# Finding the pressure at which MgCdSn2O6 (R3) reaches a target density

The aim of this numerical experiment is to find the pressure at which the density of MgCdSn2O6 (R3) reaches 6.85 g/cm³, within 0.03 g/cm³, using SevenNet-l3i5 calculations in SevenNet. The setup permits computations at 0, 4, 8 and 16 GPa, and no further settings are included in the series.

We begin at 0 GPa, where the calculation yields 6.20 g/cm³. As the current result is too low and pressure raises the density, the search continues on the side this indicates, with 4 GPa. That run gives 6.38 g/cm³. From a straight line through the last two points, the target should lie at about 14.4 GPa. The closest setting that can be used is 16 GPa, which yields 6.85 g/cm³. Since this falls inside the tolerance, the search ends, after three runs in total.

All calculations made in the course of this search appear in the table below, in the order in which they were run.

| pressure (GPa) | density (g/cm³) |
|---|---|
| 0 | 6.20 |
| 4 | 6.38 |
| 16 | 6.85 |